The task: find the pressure at which RbBr (rock salt) has a band gap of 6.866 eV, within 0.020 eV. We use G0W0@PBE in ABINIT 10.8.3 for each run. The structures used here come from an earlier relaxation with r2SCAN. The calculations can be done at 0, 0.5, 1 and 2 GPa. No other settings are available.

The first try is at 0 GPa, and it gives 6.692 eV.

The first run sat at one end of the settings, and the value was too low. There is nowhere to go but the other way. So the next run uses 0.5 GPa, which gives 6.745 eV.

The linear estimate from the last two runs is about 1.64 GPa. The nearest setting is 2 GPa. There we get 6.906 eV.

The target lies between the results at 0.5 GPa and 2 GPa. So the next run is at 1 GPa, between the two. It gives 6.803 eV.

So no setting hits the target. The target, 6.866 eV, falls between the results for 1 GPa and 2 GPa, two neighbouring settings, but both miss by more than the tolerance. The best we have is 2 GPa, which gives 6.906 eV. A straight line between the two results would reach the target near 1.61 GPa.